The band gap of ZrSi2O6 (C222) as a function of biaxial strain in the (001) plane

The question is at which biaxial strain in the (001) plane the band gap of ZrSi2O6 (C222) reaches 5.573 eV, within 0.008 eV. Calculations with r2SCAN in VASP answer it. Calculations are available only at 0, +1.2, +2.4 and +3.6 %, so the answer must be chosen from these settings.

In the first run, at 0 %, the value obtained is 5.588 eV.
The value from the first run, made at a limiting setting, exceeds the target. The search therefore continues on the only side left, where +1.2 % gives 5.568 eV.
This meets the target of 5.573 eV within the tolerance, and no further runs are needed.